**Matching a target band gap within a set of crystals that contain arsenic**

Calculations with GLLB-SC in GPAW, performed for one candidate at a time, were used to find which of 15 crystals that contain arsenic has a band gap of 1.524 eV, within 0.050 eV. For the geometries, we relied on an earlier relaxation with HSE06. The mean atomic mass of each candidate is already known and listed below.

```
candidate	mean atomic mass (u)
Be2GeSnAs4 (I-4)	63.6
ZnSnAsP (I2_12_12_1)	72.5
CdSiAs2 (I-42d)	72.6
Cd2Si2SbAs3 (C2)	78.4
GaBAsP (R3m)	46.6
MgGeAs2 (I-42d)	61.7
B2SbAs (P3m1)	54.6
B4AsP3 (I-42m)	26.4
MgSnAs2 (I-42d)	73.2
Mg2SiSnAs4 (I-4)	61.9
ZnSiAsP (I2_12_12_1)	49.8
CdSiSbAs (I2_12_12_1)	84.3
AlInAs2 (P3m1)	72.9
B8SbAsP6 (Amm2)	29.3
GaInAsP (Pmm2)	72.6
```

For crystals that contain arsenic, earlier results indicate that the band gap is mostly smaller where the mean atomic mass is higher. This served as a guide in the search.

1. With B2SbAs as the first candidate, the band gap is 0.889 eV.
2. Next, B4AsP3 was chosen for its lower mean atomic mass of 26.4 u, since the previous value was too low. It yields 1.755 eV.
3. Following the linear estimate of about 33.9 u for the mean atomic mass, the next candidate was B8SbAsP6 (29.3 u), which yields 1.534 eV.

Since its value matches the target of 1.524 eV within the tolerance, this crystal is the one that was looked for.